To identify a crystal with a band gap of 0.6 eV (tolerance 0.1 eV) among 11 crystals of space group C2/m, candidates were calculated sequentially with r2SCAN in the unnamed code. The mean atomic mass of each candidate is already known and is listed below.

```
candidate  mean atomic mass (u)
N                            14
Ca3V2O8                      27
Te                          128
CaC2                         21
NbCl5                        45
MoTe2                       117
V2O5                         26
P                            31
Ga2O3                        37
BiBr3                       112
MgO                          20
```

In earlier results for crystals of space group C2/m, mean atomic mass and band gap mostly change in opposite directions. Candidates are chosen accordingly. Starting with Te, the result is 0.0 eV. Since the value is below the target, BiBr3 is chosen next for its lower mean atomic mass of 112 u. It yields 3.2 eV. A straight line through the last two results puts the target at a mean atomic mass of about 125 u. Of the remaining candidates, MoTe2 comes nearest (117 u), and it gives 1.0 eV. The search terminates here, after three runs, with no crystal found. The current results, read against the search rule, indicate a mean atomic mass between 117 u and 128 u for the wanted crystal. No remaining candidate has a mean atomic mass within these limits. The closest computed value was 1.0 eV, for MoTe2.